Question: which biaxial strain in the (100) plane brings the density of CuAu7 (C2/m) to 17.029 g/cm³, within 0.020 g/cm³? Method: MACE-MPA-0 in MACE. The settings that can be computed are 0, +1, +2 and +3 %.

Starting at 0 % gives a value of 17.154 g/cm³.

The value so far is too high. It is known that stretching a crystal usually lowers its density. The next setting is therefore +1 %. It gives 17.036 g/cm³. The result meets the target within the tolerance. No further runs are needed.